The question here is which of the 12 silver-doped crystals comes to a substitution energy of 1.8 eV, to within 0.2 eV. Calculations are done one candidate at a time, with PBEsol in GPAW 26.7.0. Earlier calculations give the following values of distance to the site's neighbours for the candidates:

```
candidate,crystal structure,defect,mean distance to neighbours (Å)
Li5Tl2,R-3m,"Ag-doped, cell of 28 atoms",3.0266
Li2PtH4,I4/mmm,"Ag-doped, cell of 28 atoms",1.6892
LiTlNi2,P6_3/mmc,"Ag-doped, cell of 24 atoms",2.5564
Ca2Br3Cl,Pm,"Ag-doped, cell of 24 atoms",2.7169
CuAuSn2,R3,"Ag-doped, cell of 24 atoms",2.7730
Ti2CoAuGe2,Pmn2_1,"Ag-doped, cell of 24 atoms",2.7733
MgGaAu,P-62m,"Ag-doped, cell of 27 atoms",2.7369
Sr3CaSe4,Pm-3m,"Ag-doped, cell of 32 atoms",2.9364
HfSiO4,I4_1/amd,"Ag-doped, cell of 36 atoms",2.2982
Zn6TeSeS4,R3,"Ag-doped, cell of 24 atoms",2.5301
Al5Cu,P-3m1,"Ag-doped, cell of 24 atoms",2.7525
Ni2Ir3RuSi3,P3m1,"Ag-doped, cell of 36 atoms",2.6669
```

Earlier results for silver-doped crystals show that those with a larger distance to the site's neighbours mostly have a lower substitution energy, and this guided the choice of candidates.

1. A first calculation for Ag-doped CuAuSn2 returns 0.5 eV.
2. The value is below the target, so Ag-doped Ni2Ir3RuSi3 is chosen for its smaller distance to the site's neighbours of 2.6669 Å. Its result is 1.5 eV.
3. Draw a straight line through the last two results. It reaches the target near a distance to the site's neighbours of 2.6351 Å. The closest remaining candidate is Ag-doped LiTlNi2 (2.5564 Å), and it gives 0.7 eV.
4. Ag-doped LiTlNi2 did not follow the expected tendency and moved away from the target, so distance to the site's neighbours is only a partial guide. Further candidates follow. With the result too low, the next choice is Ag-doped Zn6TeSeS4, which has a smaller distance to the site's neighbours (2.5301 Å). The calculation gives 1.9 eV.

This crystal is therefore the one sought, and the search ends here.